Question: which strain along [010] under uniaxial stress gives Y4AsClO4 (P2/m) a volume per atom of 17.28 Å³, to within 0.01 Å³? Runs with VASP at the r2SCAN level settle it. Runs are available only at -1, -0.5, 0, +0.5 and +1 %.

The run at -0.5 % comes first and gives 17.17 Å³. The value so far is too low. Since stretching a crystal usually gives it more volume, the next setting is 0 %, which gives 17.20 Å³. A linear estimate from the last two runs puts the target at about +1.33 %, so we run the closest setting, +1 %, and get 17.28 Å³. That matches 17.28 Å³ within tolerance, so the search stops here, after three runs.